Calculations with PBEsol, run in VASP, are used to find the thickness of a film with (010) faces that gives Li2Ga (Cmcm) a work function of 3.667 eV within 0.002 eV. The available settings are limited to 4.7, 9.4, 14 and 18.7 Å, and no runs can be made at other values.

Starting at 14 Å, the result is 3.662 eV. The result falls short of the target. To find which way to go, a further run is made at 4.7 Å, which gives 3.294 eV. The direction was wrong, and so the next run is made at 18.7 Å. It yields 3.667 eV. This value meets the tolerance, and no further runs are needed.